I go through 8 crystals of three elements one by one, calculating the formation energy with r2SCAN in VASP 6.6.1, until one is within 0.0500 eV/atom of -0.2101 eV/atom. The candidates with their known mean atomic mass:

```
candidate  structure  mean atomic mass (u)
Ga5As4P           Cm                    68
In4Ag5Sn          Cm                   112
Mg4Se3S5          P1                    41
TaSiGe            Cm                    94
TiWN2           Pmm2                    65
Zn4CuO5        I-4m2                    41
Rb2CoF6        Fm-3m                    38
Sn3Te2Se      I4/mmm                   115
```

Among crystals of three elements, a higher mean atomic mass has mostly gone with a higher formation energy in earlier results, so I let the mean atomic mass guide my choice.

I start with Mg4Se3S5: -0.9449 eV/atom.

Below target, so I go to Ga5As4P, with a higher mean atomic mass of 68 u, and get -0.4666 eV/atom.

Too low, so next a crystal with a higher mean atomic mass: TaSiGe, at 94 u. It gives -0.2389 eV/atom.

This is the crystal sought. Search finished after three runs.